Search over biaxial strain in the (0001) plane for a target mean nearest-neighbour distance of SiSn (P3m1)

The target is a mean nearest-neighbour distance of 2.5250 Å for SiSn (P3m1), with a tolerance of 0.0007 Å. The setting varied is biaxial strain in the (0001) plane, and each point is calculated with GFN1-xTB in tblite 0.8.0. Calculations are available only at -1.5, -1, -0.5 and 0 %.

We start at 0 % and obtain 2.5383 Å. Because stretching a crystal usually moves its atoms apart, a value that is too high points to −0.5 % as the next setting. That run gives 2.5347 Å. A linear estimate from the last two points gives about −1.85 %. The closest setting available, −1.5 %, gives 2.5252 Å. This is within the tolerance, so the search ends after three runs.

Table of all runs in chronological order:

```
strain (%)  mean nearest-neighbour distance (Å)
0                                        2.5383
−0.5                                     2.5347
−1.5                                     2.5252
```